# Exercise: the strain along [001] under uniaxial stress that gives Ca3SnO (Pm-3m) a chosen volume per atom

Exercise: at which strain along [001] under uniaxial stress does the volume per atom of Ca3SnO (Pm-3m) reach 22.286 Å³, within 0.020 Å³? Calculations with r2SCAN+rVV10 in VASP answer this. We may compute the crystal at 0, +0.75, +1.5 and +2.25 % and at no other setting.

We begin at +1.5 % and obtain 22.502 Å³.

With the value too high and given that stretching a crystal usually gives it more volume, the search moves to +0.75 %. Result: 22.398 Å³.

The last two runs, joined by a straight line, meet the target at about -0.06 %. At 0 %, the nearest setting, the result is 22.295 Å³.

This is within the tolerance, and the search stops here, after three runs.